The question is at which strain along [100] under uniaxial stress the density of FeNiPdPt (P2/m) reaches 13.078 g/cm³, within 0.009 g/cm³. We answer it with PET-OMat-S calculations in UPET 0.3.1. The available runs are at 0, +1.5, +3 and +4.5 % only.

We start at 0 % and get 13.144 g/cm³. The current value is too high, and stretching a crystal usually lowers its density. So the next run uses +3 %. The result is 13.017 g/cm³. From the last two runs, a straight line gives about +1.6 %. Closest available is +1.5 %, which gives 13.076 g/cm³. That meets the target: +1.5 %, with 13.076 g/cm³, after three runs.